The question is this. At which strain along a shortest lattice vector under uniaxial stress does the minimum direct gap of Sn2SeS3 (single layer) reach 2.102 eV, within 0.008 eV? We answer it with calculations using GLLB-SC in GPAW. The crystal structures were relaxed beforehand with r2SCAN, a different method from the one used for these values. Only a fixed set of settings can be run: 0, +1.5, +3 and +6 %.

Our first run is at 0 %. It yields 1.932 eV.

The opening run, at one extreme of the settings, fell short of the target. Because of this, only settings on one side are left. We try +3 % next and obtain 2.015 eV.

The last two runs define a straight line. It meets the target at about +6.1 %, so we take the nearest setting, +6 %. The result is 2.101 eV.

We are now within the tolerance, and the search is complete.

The following table sums up the runs. They are listed in the same order as they were performed.

<table>
<tr><th>strain (%)</th><th>minimum direct gap (eV)</th></tr>
<tr><td>0</td><td>1.932</td></tr>
<tr><td>3</td><td>2.015</td></tr>
<tr><td>6</td><td>2.101</td></tr>
</table>